Searching among crystals of space group R-3m that contain arsenic for a crystal with a chosen bulk modulus

Among 12 crystals of space group R-3m that contain arsenic, one with a bulk modulus of 26.1 GPa within 3.0 GPa is sought. The calculations use PET-OMAD-S in UPET 0.3.1, one candidate at a time. From earlier calculations, volume per atom is already known for each candidate:

```
candidate  volume per atom (Å³)
Mg6AsP3                    21.8
TaNbAs2                    17.8
K3Cu3As2                   23.7
Ba2AsCl                    35.4
MgHfAs2                    20.1
Ca2AsCl                    25.6
Ga6As                      23.3
Ca2AsBr                    27.3
Al2AsP                     17.0
Zn6As3P                    19.4
YSc3As4                    20.8
Ca2AsI                     29.8
```

For crystals of space group R-3m that contain arsenic, earlier results indicate that bulk modulus mostly falls where volume per atom is larger. The search uses this to pick candidates.

The first candidate is Mg6AsP3, with a bulk modulus of 57.3 GPa. Since the result is above the target, Ca2AsCl is chosen next for its larger volume per atom of 25.6 Å³. Its result is 35.6 GPa. Joining the last two results by a straight line gives a volume per atom of about 27.3 Å³. Ca2AsBr, with 27.3 Å³, is nearest among those left and yields 31.3 GPa. Next, Ca2AsI is chosen, since its volume per atom of 29.8 Å³ lies nearest to the 29.4 Å³ given by a straight line through the last two results. It gives 29.8 GPa. Too high. Next is Ba2AsCl, whose volume per atom of 35.4 Å³ is larger, with a result of 26.5 GPa. With this result the crystal that was looked for has been found.